### A target gap between filled and empty levels: choosing among caesium-doped crystals that contain oxygen

Suppose we need a gap between filled and empty levels of 3.67 eV, within 0.20 eV, and have 8 caesium-doped crystals that contain oxygen to choose from. Using r2SCAN in VASP 6.6.1, we calculate the gap between filled and empty levels of one candidate after another.

We start from the change in volume per atom values of the candidates, which come from earlier calculations:

| candidate | crystal structure | defect | change in volume (%) |
|---|---|---|---|
| BaY2O4 | spinel | Cs-doped, cell of 56 atoms | 0.854 |
| K2Ge2Pb2O7 | P-3 | Cs-doped, cell of 39 atoms | 2.097 |
| BaCu2O2 | I4_1/amd | Cs-doped, cell of 30 atoms | 2.526 |
| Ba5Ta4O15 | P-3m1 | Cs-doped, cell of 24 atoms | 0.983 |
| KReO4 | I4_1/a | Cs-doped, cell of 24 atoms | 7.183 |
| K3TaO8 | I-42m | Cs-doped, cell of 24 atoms | 4.683 |
| K3Nb3B2O12 | P31m | Cs-doped, cell of 40 atoms | 1.002 |
| BaWO4 | I4_1/a | Cs-doped, cell of 24 atoms | 4.221 |

We can use a trend from earlier results: in caesium-doped crystals that contain oxygen, a larger change in volume per atom usually comes with a larger gap between filled and empty levels. Starting with Cs-doped K3Nb3B2O12, we get a gap between filled and empty levels of 2.97 eV. The result is below the target, so we move to a larger change in volume per atom. The crystal Cs-doped K2Ge2Pb2O7, at 2.097 %, gives 3.53 eV. That matches 3.67 eV closely enough, and we have found our crystal.